Sought here is the pressure at which Y2SeO2 (I4/mmm) attains a band gap of 2.165 eV, within 0.007 eV, as calculated with PBEsol in FLEUR MaX-R8.1. For this search, the permitted settings are 0, 1.5, 3 and 6 GPa and no others.

A first run at 0 GPa results in 2.126 eV. A value that is too low, from a first run at an extreme setting, leaves settings on one side only. Next in line was 1.5 GPa, which gave 2.162 eV. That is close enough to 2.165 eV, so the search stops after two runs.